We want to find the share of Ge replaced by Si at which Ge (diamond) has a lattice parameter a of 5.49 Å, to within 0.01 Å, using PBEsol calculations in VASP 6.6.1. Calculations are available only at the following settings: 0, 12.5, 50, 75 and 100 %.

The first run, at 100 %, gives 5.44 Å.

The opening run was placed at the edge of the range of settings. Its result fell short of the target, which leaves only the settings on one side to explore. Moving to 50 % gives 5.54 Å.

A linear estimate from the last two points puts the target near 75 %, so we run at 75 %, the closest setting, and obtain 5.49 Å.

Since this agrees with 5.49 Å within the tolerance, the search is complete after three runs.